**Finding among crystals that contain molybdenum a crystal with a target volume per atom**

The target was a volume per atom of 9.3 Å³, with a tolerance of 0.3 Å³, and the candidates were 13 crystals that contain molybdenum. Each run used optB88-vdW in VASP and covered a single candidate. The table below listed the candidates with their mean atomic mass, which was known before the search began.

```
candidate       mean atomic mass (u)
Mo3B2C (Amm2)                   53.6
TiMoN2 (P312)                   43.0
W3MoSi8 (C2/m)                  72.7
VMoN2 (P312)                    43.7
ZrMoN2 (P312)                   53.8
HfMoN2 (P312)                   75.6
MoGe (P2_13)                    84.3
MoB2 (P6/mmm)                   39.2
VMoN (I4_1md)                   53.6
W3Mo5 (Im-3m)                  128.9
MoTe2 (R3m)                    117.0
CoMo (Pmma)                     77.4
TiMoC (P3m1)                    51.9
```

Earlier data on crystals that contain molybdenum showed a higher mean atomic mass mostly paired with a larger volume per atom. The next candidate was chosen with this in mind.

We began with W3Mo5 and obtained 15.9 Å³. Since the last result was too high, a candidate with a lower mean atomic mass was taken. For MoGe (84.3 u), 15.8 Å³ was obtained. Being too high, the result led to the choice of VMoN2, a crystal with a lower mean atomic mass of 43.7 u, which yielded 9.4 Å³. This crystal met the target within the tolerance, and the search ended after three runs.